**Setting the transverse strain of Zn2As3I (C2/c) by adjusting the strain along [010] under uniaxial stress**

The aim is to find the strain along [010] under uniaxial stress at which the transverse strain of Zn2As3I (C2/c) equals -0.20 % to within 0.04 %. I use PET-OMat-S calculations carried out with UPET. Calculations were feasible at -1.5, -0.75, +0.75 and +1.5 % and at no other setting.

At +1.5 %, the first calculation yields -0.41 %. At this point my result was too low. It is known that a crystal that is stretched in one direction usually shrinks across it, so the next setting I chose was -0.75 %, and it yielded 0.26 %. A linear estimate from the last two points gives about +0.79 %. I therefore run at +0.75 %, the nearest available setting, and get -0.19 %. This matches the target of -0.20 % within the tolerance, so I stopped the search after three runs.